In this exercise we ask at which pressure the band gap of Al3As2P (P3m1) reaches 1.160 eV, within 0.005 eV. We answer it with PBEsol calculations in VASP 6.6.1. Only the settings 0, 1, 2, 3 and 4 GPa are open to us, so we work with these.

Our first try is at 0 GPa, and it comes out at 1.257 eV.

We began at one end of the range and got a value above the target. The search can only continue in one direction now. Trying 1 GPa gives 1.232 eV.

Drawing a straight line through the last two points, we expect the target near 3.9 GPa. We run the closest setting, 4 GPa, and get 1.159 eV.

This is within the tolerance, so the search ends here.